**Search among crystals that contain bismuth for a chosen maximum zone-centre phonon frequency without LO shift**

Question: which of 12 crystals that contain bismuth has a maximum zone-centre phonon frequency without LO shift of 745 cm⁻¹, within 20 cm⁻¹? Method: LDA in SIESTA, one candidate per run. Known values of mean atomic mass for the candidates:

| candidate | structure | mean atomic mass (u) |
|---|---|---|
| BiAsTe2Se | R3m | 124 |
| Zn2BiBr | P3m1 | 105 |
| BiP | R3m | 120 |
| GaCu2BiO4 | P-3m1 | 59 |
| Na6BiSb | P-6m2 | 59 |
| BiAsTeSe2 | R3m | 114 |
| CaMg2Bi2 | P-3m1 | 101 |
| TaPb2BiO6 | Fm-3m | 90 |
| Na3Bi | P6_3/mmc | 69 |
| K2TaBiO6 | P4/mmm | 56 |
| KMgBi | P4/nmm | 91 |
| Ca2BiI | P3m1 | 104 |

For crystals that contain bismuth, the maximum zone-centre phonon frequency without LO shift mostly falls as the mean atomic mass rises. Earlier results show this. The choice of the next candidate follows it.

The first candidate is KMgBi. Its maximum zone-centre phonon frequency without LO shift comes out at 260 cm⁻¹. Too low. K2TaBiO6 is chosen next for its lower mean atomic mass of 56 u. The result is 748 cm⁻¹. This crystal is the one sought. The search ends.